## Screening crystals of three elements for a target transverse speed of sound

This workflow searches 12 crystals of three elements for a transverse speed of sound of 2.39 km/s, accepting results within 0.10 km/s. Each candidate is calculated in turn with PET-MAD-S 1.6 in UPET 0.3.1.

The candidates and their volume per atom, as found in earlier calculations, are as follows.

| candidate | volume per atom (Å³) |
|---|---|
| Ga4As3F3 (C2) | 18.7 |
| Sc2Sn2Te5 (Cm) | 31.8 |
| Ge3Sn3N8 (R3) | 13.2 |
| TiSi4C5 (Imm2) | 10.9 |
| NbMo2N3 (P6_322) | 10.3 |
| Ru4Si3Ge (R3) | 13.4 |
| Cs2SiS4 (C2/m) | 32.2 |
| NaGaF4 (Cmcm) | 12.9 |
| AgSbS3 (C2/m) | 25.7 |
| Ti3MoN2 (Imm2) | 12.3 |
| AlCu2Ag (Imm2) | 13.6 |
| CdSn3S4 (R-3m) | 23.5 |

For crystals of three elements, earlier calculations indicate that a lower transverse speed of sound mostly accompanies a larger volume per atom. The candidates are ranked accordingly.

The first candidate is Ti3MoN2, with a calculated transverse speed of sound of 4.14 km/s. The result lies above the target. We therefore move to a larger volume per atom and try CdSn3S4 (23.5 Å³), which gives 2.09 km/s. The result lies below the target. We therefore move to a smaller volume per atom and try Ga4As3F3 (18.7 Å³), which gives 2.24 km/s. From the last two results, a linear estimate places the target at about 13.9 Å³ in volume per atom. Among those left, AlCu2Ag is nearest, with 13.6 Å³, and returns 2.35 km/s. The value is close enough to 2.39 km/s, so this is the crystal required.